Elastic constant C11 across crystals that contain cadmium: a screening study

This search covers 9 crystals that contain cadmium, and the aim is an elastic constant C11 of 104.6 GPa within 5.0 GPa. Candidates are calculated one by one with PBEsol in the unnamed plane-wave code. The table below lists the volume per atom for each candidate, taken from earlier calculations.

```
candidate   structure  volume per atom (Å³)
Zn3CdTe4        P-43m                 29.40
Rb4CdAsP          R3m                 40.40
AlCd2AuSe4      I-42m                 25.90
CdSn4Te5           I4                 30.20
ZnCdSn2O4      P4/mmm                 13.80
CdAg2SiSe4      I-42m                 24.96
CdTe        rock salt                 26.98
GaCdSbSe          R3m                 28.32
HfCdO3            R3c                 12.66
```

For crystals that contain cadmium, earlier results point to a link: a larger volume per atom usually comes with a lower elastic constant C11. The search uses this as a guide.

For GaCdSbSe, the first candidate, the elastic constant C11 comes out as 87.4 GPa.

With the result too low, CdTe is chosen for its smaller volume per atom of 26.98 Å³. It yields 101.4 GPa.

Here the search stops, since this crystal meets the target within the tolerance.